Looking for the biaxial strain in the (010) plane that gives Co5Cu (P2/m) the wanted strain normal to the plane

We want the strain normal to the plane of Co5Cu (P2/m) at 1.3 %, within 0.2 %, and need the biaxial strain in the (010) plane that gets us there. Method: PET-OMat-S, program: UPET 0.3.1. The available settings are limited to -3, -1.5, +1.5 and +3 %, and the answer must be sought among these.

Run 1 at +1.5 % gives −1.0 %. With the value too low and knowing that a crystal that is stretched in a plane usually gets thinner across it, we step over to −1.5 %. That run gives 1.2 %. Close enough to 1.3 %, so we're done.